**Tuning the volume per atom of AlAsO4 (P3_121) by biaxial strain in the (0001) plane**

For AlAsO4 (P3_121), we look for the biaxial strain in the (0001) plane that gives a volume per atom of 14.603 Å³ within 0.030 Å³, using PET-OMat-S calculations in UPET 0.3.1. Runs are possible only at 0, +1, +2 and +3 %, and the search therefore stays within this set.

At +2 %, the first calculation yields 15.043 Å³. So far the value is too high. We know that stretching a crystal usually gives it more volume. The next run therefore uses 0 % and returns 14.591 Å³. The result meets the target of 14.603 Å³ within the tolerance, so the search stops here.